**The pressure at which Rh2S3 (R-3c) reaches the wanted volume per atom**

In this part we want to find the pressure at which the volume per atom of Rh2S3 (R-3c) reaches 16.046 Å³, within 0.060 Å³. To answer this we ran calculations with PBE in VASP 6.6.1. Only the settings 0, 1.5, 3 and 6 GPa were possible for the runs.

The first run, at 6 GPa, gives 15.880 Å³. So far the value is too low. We know that pressure lowers the volume per atom, so the next step was 1.5 GPa, which gave 16.334 Å³. Following a straight line through the two latest points, the target should be at roughly 4.4 GPa. At 3 GPa, the closest setting available, we get 16.175 Å³. We could not find a setting that hits 16.046 Å³ within the tolerance. It sits between the results of the neighbouring settings 3 GPa and 6 GPa. Of these, 3 GPa comes closest with 16.175 Å³. Drawing a straight line between them suggests the target would be reached at about 4.3 GPa.